Which of 9 crystals of four elements has a minimum optical phonon frequency of 41.39 cm⁻¹, within 1.00 cm⁻¹? We calculate the minimum optical phonon frequency for one candidate at a time, with PBEsol in VASP. We already know the bulk modulus of every candidate from earlier calculations. Here they are.

| candidate | bulk modulus (GPa) |
|---|---|
| AlGaCu2O4 (P-3m1) | 174 |
| CsRbCu2O4 (Amm2) | 35 |
| Mg3TeSeS (Imm2) | 46 |
| LiIn3As2Se2 (P-4m2) | 42 |
| LiGaHg2Te4 (I-4) | 35 |
| AlGa2In2As5 (R3m) | 63 |
| CaLi4Se2I2 (P4/mmm) | 25 |
| NaAg2IBr2 (P3m1) | 34 |
| Zn3HgSeS3 (R3m) | 70 |

Earlier results for crystals of four elements show that those with a higher bulk modulus mostly have a higher minimum optical phonon frequency. We use this to guide the choice. The first candidate is NaAg2IBr2. Its minimum optical phonon frequency comes out as 33.50 cm⁻¹. The result lies below the target. The next candidate needs a higher bulk modulus. We take AlGa2In2As5 (63 GPa) and get 33.37 cm⁻¹. The rule of thumb fails for AlGa2In2As5. Its value moves the wrong way. The bulk modulus explains only part of the trend. The search continues. We need a higher value, so we move to a higher bulk modulus. Zn3HgSeS3 has 70 GPa and gives 41.61 cm⁻¹. This is within the tolerance of the target, and the search stops after three runs.